### Selection by Debye temperature among crystals that contain manganese

Among 10 crystals that contain manganese, the one with a Debye temperature of 152 K, within 10 K, is sought. Candidates are calculated one after another with SevenNet-l3i5, using SevenNet.

The mean nearest-neighbour distance of each candidate, known from earlier calculations, is listed in the following table.

| candidate | structure | mean nearest-neighbour distance (Å) |
|---|---|---|
| Mn2CoO3 | P-3m1 | 2.202 |
| MnBe3Se4 | P-43m | 2.316 |
| MnZn3 | Cu3Au type | 2.705 |
| MnSi2 | I4/mcm | 2.347 |
| MnNi3 | Cu3Au type | 2.518 |
| MnPtGe | P6_3/mmc | 2.608 |
| Mn3Pd | Cu3Au type | 2.562 |
| TiMnGa2 | Cmmm | 2.680 |
| MnAu3 | Cu3Au type | 2.877 |
| Mn2CoPt | P4/mmm | 2.567 |

In selecting candidates, use was made of the observation that crystals that contain manganese with a larger mean nearest-neighbour distance mostly have a lower Debye temperature, according to earlier results. The first calculation, for MnZn3, yields a Debye temperature of 255 K. To lower the result, a candidate with a larger mean nearest-neighbour distance is selected: MnAu3 (2.877 Å), giving 156 K. Its value lies within the tolerance, and it is thus the crystal sought.